Among 15 crystals that contain aluminium, one with a band gap of 4.610 eV is sought. The tolerance is 0.300 eV. Candidates are calculated one after the other with PBEsol+D3 in SIESTA. Each candidate's mean atomic mass is given in the following table.

```
candidate     structure  mean atomic mass (u)
GaAl3As4             Cm                  56.3
MgAl2O4          spinel                  20.3
Ga3AlAs4          P-4m2                  67.0
Al2TeSe             R3m                  65.1
Al2GaIn3N6           Cm                  46.0
Rb2KAlF6          Fm-3m                  35.1
AlAgO2             R-3m                  41.7
GaAlAs2            P3m1                  61.6
KAlO2             Fd-3m                  24.5
Al3SbAsP           P3m1                  51.4
Rb2NaAlF6         Fm-3m                  33.5
AlAgO2         P6_3/mmc                  41.7
AlN           NiAs type                  20.5
AlIn4SbAs2P2         C2                  82.0
Al2BP3             P3m1                  26.3
```

Earlier results for crystals that contain aluminium show a trend. Those with a higher mean atomic mass mostly have a smaller band gap. This guides the choice. The rule applies only to crystals that contain aluminium.

The search starts with MgAl2O4. The result is 5.195 eV.

This lies above the target. The search moves to a higher mean atomic mass. The candidate is Al2BP3 (26.3 u), and it gives 0.809 eV.

The last two results define a straight line. It reaches the target at a mean atomic mass of roughly 21.1 u. AlN, at 20.5 u, is the nearest remaining crystal. It yields 4.695 eV.

It matches the target of 4.610 eV. The search stops after three runs.